Task: find the thickness of a film with (10-10) faces at which the electron affinity of AlN (wurtzite) reaches 3.149 eV, within 0.010 eV. Calculations use PBE+D3(BJ) in CP2K. All geometries come from a prior relaxation with PBEsol. Results can be obtained only for 5.4, 8.1, 10.8 and 13.5 Å.

The first run is at 5.4 Å. It gives 3.198 eV. Too high on the first run, which used an end setting. The remaining settings all lie on one side. Next: 10.8 Å. Result: 3.055 eV. The target lies between the results at 5.4 Å and 10.8 Å. Next is 8.1 Å, between them. It gives 3.147 eV. The result is close enough to 3.149 eV. The search ends here, after three runs.